### Finding the pressure at which CsHgF3 (cubic perovskite) reaches a chosen density

In this exercise we ask at which pressure the density of CsHgF3 (cubic perovskite) reaches 7.174 g/cm³, within 0.050 g/cm³. We answer the question with PET-OMAD-S calculations in UPET 0.3.1. Keep in mind that runs are available only at 0, 2.5, 5 and 10 GPa, so the answer has to be one of these values.

As a starting point we take 2.5 GPa, and the result is 7.085 g/cm³. Since the value is too low and pressure raises the density, there is no need to test settings on the other side. The next run, at 10 GPa, produces 7.731 g/cm³. Since the results at 2.5 GPa and 10 GPa bracket the target, the next run is at 5 GPa, in between, and gives 7.326 g/cm³. Although the target of 7.174 g/cm³ lies between the results for 2.5 GPa and 5 GPa, which are neighbours among the available settings, neither result is close enough to count. The best we can report is 2.5 GPa, giving 7.085 g/cm³. Interpolating linearly between the two results suggests that the target would be reached at about 3.4 GPa.